# Al2AsP (P3m1): finding the biaxial strain in the (10-10) plane that gives a chosen mean nearest-neighbour distance

This section determines the biaxial strain in the (10-10) plane at which Al2AsP (P3m1) attains a mean nearest-neighbour distance of 2.426 Å, with a tolerance of 0.002 Å. All runs use PBE in VASP 6.6.1. Runs are possible at -1.5, 0, +1.5 and +3 % and at no other setting.

The search starts at 0 %, where the value is 2.412 Å. At this stage the value is too low. Because stretching a crystal usually moves its atoms apart, the search moves to +1.5 %. The result is 2.426 Å. The result falls within the tolerance around the target. The search is complete after two runs.